Finding the thickness of a film with (001) faces that gives YN (rock salt) a target electron affinity

The aim is to find the thickness of a film with (001) faces at which YN (rock salt) has an electron affinity of 2.754 eV, to within 0.010 eV. Calculations use r2SCAN in VASP. Only the settings 7.4, 12.3, 17.2 and 22.1 Å can be used.

We start at 7.4 Å. The result is 2.517 eV. The first run was at an end of the available range, and the result came out too low. This leaves settings on one side only. The next choice is 17.2 Å, which gives 2.757 eV. This lies within the tolerance. The search stops here, after two runs.